Searching for a wanted ionisation energy across sheets that contain magnesium

Which of these 12 sheets that contain magnesium has an ionisation energy of 6.3 eV, to within 0.1 eV? To find out, we calculate the ionisation energy for one candidate at a time, using PBE+D3(BJ) in Quantum ESPRESSO.

The table below lists the band gap of each candidate, known from earlier calculations.

```
candidate                         form  band gap (eV)
Mg2SnBr6                      2 layers            2.8
Mg2Br3Cl                  single layer            4.9
Mg2ZnCl6                      2 layers            4.7
MgZnCl4                       4 layers            4.4
MgIn2Se4                      2 layers            0.6
MgCdCl4                       2 layers            4.2
MgAl2H8                   single layer            4.7
MgSn2O3                       2 layers            1.5
MgI2       parallel, I over a deeper I            3.6
MgPb3I8                       2 layers            2.5
MgH2O2                        2 layers            3.3
Mg4H2O5                       2 layers            2.6
```

Among sheets that contain magnesium, a larger band gap mostly goes together with a higher ionisation energy, as earlier results show. This gives us a useful hint for choosing the next candidate.

Our first choice is Mg2Br3Cl, and the calculation gives 7.3 eV. The result is above the target. Moving to a smaller band gap leads to MgCdCl4, whose band gap is 4.2 eV. The calculation gives 7.9 eV. With MgCdCl4, the value went the wrong way, even though the rule of thumb suggested otherwise. This shows that the band gap alone does not decide the result. The search goes on. Since the value exceeds the target, the next candidate should have a smaller band gap. The calculation for Mg2SnBr6, whose band gap is 2.8 eV, gives 6.2 eV. This matches the target of 6.3 eV, so this crystal is the one we were looking for. The search took three runs.